Finding the biaxial strain in its plane that gives In6Se5S (single layer) the wanted electron affinity

Our question is this: which biaxial strain in its plane brings the electron affinity of In6Se5S (single layer) to 4.386 eV, to within 0.020 eV? To find out, we run calculations with MS2 in VASP. Keep in mind that the structures were first relaxed with r2SCAN, and only then were the values calculated with another method. One practical point before we go on: calculations can be done only at -1, 0, +1 and +2 %.

Our first run is at 0 %. It gives 4.260 eV. The result is too low, but a single run does not show which way to move. A second run at −1 % gives 4.139 eV.

Following a straight line through the last two runs, the target should be at about +1.0 %. So we try +1 %, the nearest available setting, and get 4.386 eV. Good, that lies within the tolerance of the target value. The search ends here.